**Matching a wanted minimum direct gap within a set of films with (100) faces that contain chlorine**

Among 11 films with (100) faces that contain chlorine, one with a minimum direct gap of 1.22 eV, within 0.20 eV, is sought. Calculations with PBEsol in VASP 6.6.1 are run one candidate at a time. The mean nearest-neighbour distance of every candidate is known from earlier calculations. We list them below.

\begin{tabular}{lrrr}
\hline
candidate & crystal structure & film & mean nearest-neighbour distance (Å) \\
\hline
Sb2PClO(100) & P4/nmm & 3.9 Å & 2.3786 \\
Cs2SnBrCl5(100) & I4mm & 11.1 Å & 2.7145 \\
BaLa2Cl8(100) & C2/m & 8.4 Å & 2.8372 \\
Al2Ga2AsP2Cl3(100) & – & 10 Å, As at the surface & 2.3588 \\
K3Na2Cl5(100) & Immm & 4.2 Å & 2.7741 \\
Al2Ga2SbP2Cl3(100) & – & 10 Å, Sb at the surface & 2.3724 \\
PbClF(100) & P4/nmm & 4.1 Å & 2.4781 \\
K2MgCl4(100) & I4/mmm & 9.8 Å & 2.6288 \\
Al2Ga2P2NCl3(100) & – & 10 Å, N at the surface & 2.0636 \\
Al2Ga2P3Cl3(100) & C2 & 20.5 Å & 2.3502 \\
Cu2AgCl3(100) & I-4m2 & 7.5 Å & 2.2775 \\
\hline
\end{tabular}

Earlier results for films with (100) faces that contain chlorine show a trend. Those with a larger mean nearest-neighbour distance mostly have a larger minimum direct gap. We use this to guide the choice.

First, K3Na2Cl5(100) is calculated. The result is 4.80 eV. Since the value is too high, we move to a smaller mean nearest-neighbour distance. The candidate is Cu2AgCl3(100) (2.2775 Å), which gives 0.88 eV. By a linear estimate, the target needs a mean nearest-neighbour distance of about 2.3206 Å. Among the remaining crystals, Al2Ga2P3Cl3(100) is closest at 2.3502 Å. Its result is 1.27 eV. The result is close enough to the target of 1.22 eV. This crystal is the answer, found after three runs.